**Selecting among crystals of space group I4mm that contain oxygen by mean nearest-neighbour distance**

The aim is to find, among 11 crystals of space group I4mm that contain oxygen, one whose mean nearest-neighbour distance equals 2.1890 Å within 0.0400 Å. Candidates are calculated one at a time with MACE-MPA-0, using MACE. For each candidate, the mean atomic mass is available in advance, as listed below.

| candidate | mean atomic mass (u) |
|---|---|
| SrMgTi2O6 | 30 |
| WSiO5 | 42 |
| WSnO5 | 55 |
| Ba3VRhO7 | 56 |
| Ca3HfSnO7 | 44 |
| BaCa3Sb2O | 74 |
| WGeO5 | 48 |
| YBiTeO2 | 91 |
| Ca4BiSbO | 72 |
| BaSr2CaSb2O | 87 |
| Ba3SrTa2In2O12 | 64 |

Earlier results for crystals of space group I4mm that contain oxygen link a higher mean atomic mass to a larger mean nearest-neighbour distance in most cases, and the candidates are chosen accordingly.

The first candidate is BaCa3Sb2O, with a calculated mean nearest-neighbour distance of 2.8060 Å.

The value is too high. We therefore turn to WSiO5, whose mean atomic mass is lower at 42 u, and obtain 1.7311 Å.

The linear estimate from the last two results places the target near a mean atomic mass of 56 u. The closest remaining candidate is Ba3VRhO7, at 56 u, which yields 2.1779 Å.

With a result matching 2.1890 Å, this crystal is the one sought, identified after three runs.